Which of 10 crystals that contain tantalum has a volume per atom of 15.8 Å³, within 0.2 Å³? This is answered by calculating the volume per atom of one candidate at a time, with r2SCAN in VASP.

The search uses the mean atomic mass of each candidate, already known and given in this table.

\begin{tabular}{lr}
\hline
candidate & mean atomic mass (u) \\
\hline
MgTaN2 (P4/mmm) & 58.32 \\
TiTaNbVO8 (Pm) & 41.72 \\
TaW3 (R-3m) & 183.12 \\
TaCr3Si4 (R3) & 56.16 \\
TaFeO4 (Cmm2) & 50.13 \\
Ta2Ni (antifluorite) & 140.20 \\
TaNbP2 (Pmmn) & 83.95 \\
Ta5NbN6 (P-62m) & 90.14 \\
TaCu6W (P4/mmm) & 93.26 \\
TaWSiGe (Pmm2) & 116.38 \\
\hline
\end{tabular}

For crystals that contain tantalum, the mean atomic mass and the volume per atom have mostly risen together in earlier results. Those with a higher mean atomic mass tend to have a larger volume per atom, and this guides the choice.

First, TiTaNbVO8 is calculated. Its volume per atom is 11.3 Å³.

The last result is too low, so a crystal with a higher mean atomic mass is next: TaWSiGe, whose mean atomic mass is 116.38 u. It gives 15.9 Å³.

This crystal meets the target of 15.8 Å³, which ends the search.